The aim is to find, among 14 crystals that contain oxygen, one whose density is 9.4 g/cm³ within 0.2 g/cm³. Candidates are done one at a time, with SCAN in VASP. For all candidates the mean atomic mass is known in advance.

```
candidate           mean atomic mass (u)
KAlSiO4 (P6_3)                     22.59
Sc2O3 (Pbcn)                       27.58
BaZrAl2O6 (R32)                    37.85
CaZrAl2O6 (R32)                    28.13
SiO2 (P6_322)                      20.03
BaHf2PbO6 (P4/mmm)                 79.75
HfSiO4 (Cmmm)                      45.10
Sr3PbO4 (Pm-3m)                    66.76
Ba3ZnO (Pm-3m)                     98.67
LuYAl2O6 (P-3m1)                   41.38
ZrSO (P2_13)                       46.43
ZrGeO4 (Cmmm)                      37.98
Pb2SeSO6 (Pm)                      62.14
SrHf2CdO6 (Fm-3m)                  65.30
```

In crystals that contain oxygen, mean atomic mass and density mostly rise together, according to earlier results. So a higher mean atomic mass points to a higher density. This guides the choice.

The search starts with CaZrAl2O6. The result is 4.8 g/cm³. That is too low. The next candidate has a higher mean atomic mass. It is BaHf2PbO6, at 79.75 u, and it gives 9.4 g/cm³. This crystal matches the target. The search ends after two runs.